# Selection of a crystal from crystals of space group Pnma by its minimum direct gap

Among 17 crystals of space group Pnma, one with a minimum direct gap of 3.0 eV is sought. The tolerance is 0.2 eV. Calculations use PBEsol in VASP and cover one candidate per run.

The following table gives the volume per atom of the candidates. These values come from earlier calculations.

```
candidate  volume per atom (Å³)
BiSbSe3                    26.9
TaAgS3                     21.5
ZnAgF3                     12.4
SrZnO2                     13.6
Mg2SiO4                    10.4
Bi2Se3                     27.4
CaTiO3                     11.1
SrGaBO4                    11.6
GaHO2                       8.2
BaGaBO4                    12.3
InPO4                      12.5
NaLiTe                     23.9
BaZrSe3                    26.4
LaYSe3                     27.3
Ba2SiO4                    15.6
MgAl2S4                    18.9
CsCaI3                     42.5
```

Guide for the search: earlier results for crystals of space group Pnma. In these, the minimum direct gap is mostly smaller where the volume per atom is larger. First, SrGaBO4 is tried. Its minimum direct gap is 3.8 eV. Since the value is too high, Ba2SiO4 follows. Its volume per atom of 15.6 Å³ is larger. The calculation gives 4.8 eV. Ba2SiO4 did not bring the result closer. The volume per atom is only a rough guide. Since the value is too high, BiSbSe3 follows. Its volume per atom of 26.9 Å³ is larger. The calculation gives 0.8 eV. The target should lie near a volume per atom of 20.7 Å³, by a straight line through the last two results. TaAgS3 has 21.5 Å³, the nearest value left. The calculation gives 0.4 eV. The rule of thumb fails for TaAgS3. Its result lies further from the target. Other factors besides the volume per atom matter. Since the value is too low, MgAl2S4 follows. Its volume per atom of 18.9 Å³ is smaller. The calculation gives 3.0 eV. The condition is fulfilled by this crystal. No further candidates are examined.